At which biaxial strain in the (10-10) plane does the density of ZnSiN2 (P3m1) come to 4.723 g/cm³, within 0.010 g/cm³? Calculations with PBE+D3(BJ), performed in CP2K 2026.2, are used to answer this. Calculations are available only at the following settings: -1, 0, +1 and +2 %.

The starting point is 0 %. The result there is 4.784 g/cm³. With the result too high, the next setting is chosen on the side indicated by physics: stretching a crystal usually lowers its density. The run at +2 % returns 4.653 g/cm³. The linear estimate based on the last two runs is approximately +0.9 %. The closest setting that can be used is +1 %, and it yields 4.719 g/cm³. This is within the tolerance of the target, and the search ends.

The runs described above are listed below in the order in which they were made.

```json
[
  {"strain (%)": 0, "density (g/cm³)": 4.784},
  {"strain (%)": 2, "density (g/cm³)": 4.653},
  {"strain (%)": 1, "density (g/cm³)": 4.719}
]
```